### Finding the share of Sr replaced by Pb that gives SrTe (rock salt) a chosen volume per atom

The question here is which share of Sr replaced by Pb sets the volume per atom of SrTe (rock salt) to 34.82 Å³, within 0.10 Å³, and we answer it with PBEsol calculations in Quantum ESPRESSO. Calculations are possible at 0, 25, 50, 75 and 100 % and at no intermediate or further settings.

At 100 %, the first run yields 33.30 Å³. A first result below the target at the outermost setting leaves only one direction open. The search therefore turns to 50 % and finds 34.84 Å³. This lies within the tolerance of the target, so the search ends. The runs, interpolated, give about 50.6 % for exactly 34.82 Å³.